Using PBE+D3(BJ) in Quantum ESPRESSO, the substitution energy is calculated for one candidate after another, in order to find which of 12 point defects in crystals that contain selenium reaches 0.649 eV within 0.080 eV.

The table below lists the distance to the site's neighbours of each candidate, as obtained in earlier calculations.

```
candidate	crystal structure	defect	mean distance to neighbours (Å)
In2SeS	Pm	Sb-doped, cell of 32 atoms	2.78
Al4TeSeS2	P3m1	Ge-doped, cell of 32 atoms	2.52
GaIn3Te2Se2	P3m1	P-doped, cell of 32 atoms	2.43
Bi4SeS	P-3m1	Cl-doped, cell of 36 atoms	3.01
TeSe	P3_221	I-doped, +1.6% biaxial strain in the (0001) plane, cell of 24 atoms	3.05
Sn2Se3S	P2/m	Br-doped, cell of 24 atoms	2.91
GaInSe2	R3m	Te-doped, cell of 28 atoms	2.80
Bi2TeSe	P3m1	S-doped, cell of 36 atoms	3.07
Sn2SeS3	P3m1	As-doped, cell of 24 atoms	2.73
In4Te2SeS	P3m1	Sb-doped, cell of 32 atoms	2.79
BiSb3Te3Se3	R3m	As-doped, cell of 30 atoms	2.79
In4Se3S	P3m1	Zn-doped, cell of 32 atoms	2.46
```

The choice is guided by earlier results for point defects in crystals that contain selenium: where the distance to the site's neighbours is larger, the substitution energy mostly takes a smaller value.

Starting with I-doped TeSe, the calculated substitution energy is 0.400 eV. Since the value is too low, a candidate with a smaller distance to the site's neighbours is chosen, namely Br-doped Sn2Se3S (2.91 Å). The calculation gives -0.394 eV. The value for Br-doped Sn2Se3S departs from the target, contrary to expectation from the distance to the site's neighbours. Other factors evidently play a part. The search proceeds. As the value falls short of the target, the next candidate should have a smaller distance to the site's neighbours. This is As-doped Sn2SeS3, at 2.73 Å, which gives 1.548 eV. The last two results suggest, by a linear estimate, a distance to the site's neighbours of about 2.81 Å. Te-doped GaInSe2 is closest among those left, at 2.80 Å. It yields 0.641 eV. This lies within the tolerance, and the crystal is accordingly the one sought.